## Looking through crystals that contain arsenic for a given minimum direct gap

This section describes a search among 10 crystals that contain arsenic for a minimum direct gap of 1.72 eV, allowing 0.07 eV. Candidates are calculated one at a time with G0W0@LDA in ABINIT. The crystal structures used here had been relaxed beforehand with PBE. The mean atomic mass of each candidate is already known and is listed in the table below.

```
candidate,mean atomic mass (u)
KMgAs (P4/nmm),46
Al3AsP2 (P3m1),36
Ga2AsP (P3m1),61
Al2AsP (P3m1),40
Al3Sb2As (P3m1),67
Ga3As2P (P3m1),65
Al3SbAs2 (P3m1),59
GaInAsP (Pmm2),73
CaMgAsBr (Pmm2),55
Ga2AsP (P-4m2),61
```

The search is guided by a trend seen in earlier results for crystals that contain arsenic, namely that those with a higher mean atomic mass mostly have a smaller minimum direct gap. The first candidate is Al3Sb2As. Its minimum direct gap is 0.65 eV. Too low. Following the rule of thumb, we move to a lower mean atomic mass and calculate KMgAs (46 u), which gives 1.70 eV. This value lies within the tolerance of the target, so this crystal is the one we were looking for.